The task: find one of 13 crystals of three elements whose formation energy is −0.5442 eV/atom, within 0.1000 eV/atom. We calculate candidates one by one with SevenNet-0 in SevenNet. Each candidate comes with a known mean atomic mass, listed below.

| candidate | mean atomic mass (u) |
|---|---|
| CuBiO2 (P2_1/m) | 76.1 |
| NaTaO3 (R3c) | 50.4 |
| ZrTaW2 (P2/m) | 160.0 |
| ZrPbN2 (R-3m) | 81.6 |
| TiIrO4 (Cmmm) | 50.7 |
| Li3AuO3 (P4_2/mnm) | 38.0 |
| ZrHfSe4 (Pc) | 97.6 |
| CaNbO3 (R-3c) | 36.2 |
| WMoN2 (Cc) | 77.0 |
| CaMgGe (half-Heusler) | 45.7 |
| In2CO (P3m1) | 64.4 |
| CoNi2Pt (Pmm2) | 92.8 |
| In4AsP3 (R-3m) | 78.4 |

Among crystals of three elements, a higher mean atomic mass mostly goes with a higher formation energy, as earlier results show. This guides our next pick. CuBiO2 goes first. It gives −0.9593 eV/atom. Too low. CoNi2Pt has a higher mean atomic mass, 92.8 u. Its result is −0.0266 eV/atom. We draw a straight line through the last two points. It predicts the target near a mean atomic mass of 83.5 u. The closest remaining candidate is ZrPbN2 (81.6 u). Its result is −0.5723 eV/atom. So this crystal is the one we want. The search ends.